Problem: find the pressure for which the maximum zone-centre phonon frequency without LO shift of Ba2TiNbO6 (P4/mmm) is 527 cm⁻¹, within 4 cm⁻¹. Method: calculations with MACE-MPA-0, carried out in MACE 0.3.16. Calculations can only be carried out at the following settings: 0, 2.5, 5, 7.5 and 10 GPa.

At 0 GPa, the first calculation gives 464 cm⁻¹.

Next comes 2.5 GPa, which gives 484 cm⁻¹. It is chosen because the first run, made at the extreme setting, gave a value that was too low, so only settings on the opposite side are left to try.

A straight line through the last two runs reaches the target at about 7.9 GPa. The nearest available setting is 7.5 GPa, which gives 525 cm⁻¹.

This is within the tolerance of the target, so the search ends here.

Every calculation mentioned above appears in the table below, listed in the order it was run.

| pressure (GPa) | max. phonon at Γ, no LO shift (cm⁻¹) |
|---|---|
| 0 | 464 |
| 2.5 | 484 |
| 7.5 | 525 |